### Screening of crystals of four elements for a chosen formation energy

This section looks among 14 crystals of four elements for one whose formation energy lies within 0.10 eV/atom of -3.17 eV/atom. Each candidate was calculated in turn with MACE-MPA-0 in MACE.

Earlier calculations give the mean nearest-neighbour distance for every candidate, as shown below.

| candidate | mean nearest-neighbour distance (Å) |
|---|---|
| La2ZnSnO6 (P4/mmm) | 2.15 |
| MgZnPbN2 (P2/c) | 2.22 |
| FePdAs2Se2 (P2_1) | 2.40 |
| ZnHg3Se2S2 (P3m1) | 2.56 |
| AlIn3Sb3As (R3m) | 2.66 |
| ZrIr2MoSi2 (Pmn2_1) | 2.50 |
| CdSnTeS (R3m) | 2.89 |
| Pt2Ir2SiGe3 (Pm) | 2.49 |
| TaReMo2P4 (Pmm2) | 2.43 |
| ZrHf2SiO8 (I-42m) | 1.89 |
| SrAl2SnO6 (Imm2) | 1.97 |
| Bi2Sb2Te5Se (Cm) | 3.03 |
| Li2GaInO4 (P2/m) | 2.11 |
| Mg2Cd2SeS3 (P3m1) | 2.53 |

In earlier results for crystals of four elements, those with a larger mean nearest-neighbour distance mostly had a higher formation energy. I relied on this when choosing the next candidate. A first calculation for ZnHg3Se2S2 gave -0.28 eV/atom. With the result too high, a smaller mean nearest-neighbour distance was called for, and ZrHf2SiO8 (1.89 Å) came next, giving -3.44 eV/atom. A straight line through the last two results put the target at a mean nearest-neighbour distance of about 1.95 Å. Of the remaining candidates, SrAl2SnO6 came nearest (1.97 Å) and gave -2.62 eV/atom. The search ended without a match. From the results so far and the rule that guided the search, the wanted crystal should have a mean nearest-neighbour distance between 1.89 Å and 1.97 Å, yet none of the untried candidates falls in that range. The closest result was that of ZrHf2SiO8, at -3.44 eV/atom.